**Finding the thickness of a film with (100) faces that gives NiPd (C2/m) a chosen mean nearest-neighbour distance**

Calculations with PBE in Quantum ESPRESSO are used to find out at which thickness of a film with (100) faces the mean nearest-neighbour distance of NiPd (C2/m) equals 2.5395 Å, within 0.0010 Å. Only the following settings are available for runs: 4.3, 8.7, 13 and 17.4 Å.

The run at 17.4 Å comes first and gives 2.5425 Å. The result at the extreme setting exceeds the target, which leaves settings on a single side. Of these, 8.7 Å is the next to run, and it returns 2.5353 Å. The target is enclosed by the runs at 8.7 Å and 17.4 Å, and the setting 13 Å lies between them. There we find 2.5394 Å. That is within the tolerance, and the search is complete.